Screening films that contain vanadium for a crystal with a given electron affinity

The question here is which of 11 films that contain vanadium has an electron affinity of 4.8 eV, within 0.1 eV. The electron affinity is calculated with PBE in Quantum ESPRESSO 7.5, one candidate at a time. Earlier calculations give the mean nearest-neighbour distance for every candidate, as listed in the following table.

| candidate | crystal structure | film | mean nearest-neighbour distance (Å) |
|---|---|---|---|
| VInO4(010) | P2/c | 11.5 Å | 1.821 |
| VPO4(100) | I-4 | 7.9 Å | 1.607 |
| VNiSi(110) | half-Heusler | 7.8 Å | 2.320 |
| MgV2O6(010) | C2/m | 5.2 Å | 1.735 |
| LaVO4(100) | I4_1/amd | 11.3 Å | 1.843 |
| NbVO5(100) | Pmn2_1 | 3.7 Å | 1.742 |
| YVO4(001) | I4_1/a | 8.5 Å | 1.825 |
| TaVO5(100) | Pmn2_1 | 7.5 Å | 1.753 |
| HfVSi4(010) | Amm2 | 7.1 Å | 2.481 |
| V2Cd2O7(110) | C2/m | 11.1 Å | 1.817 |
| Zr3VO8(001) | Immm | 6.8 Å | 1.955 |

In earlier results for films that contain vanadium, the mean nearest-neighbour distance and the electron affinity mostly move in opposite directions, those with a larger mean nearest-neighbour distance having a smaller electron affinity. We follow this trend in choosing. We begin with LaVO4(100), which gives 4.1 eV. Since the result is too low, we move to VPO4(100), whose mean nearest-neighbour distance of 1.607 Å is smaller. Its result is 6.3 eV. A linear estimate from the last two results suggests a mean nearest-neighbour distance near 1.768 Å. The closest remaining candidate is TaVO5(100), at 1.753 Å, which yields 4.8 eV. It matches the target of 4.8 eV, and the search stops with this crystal.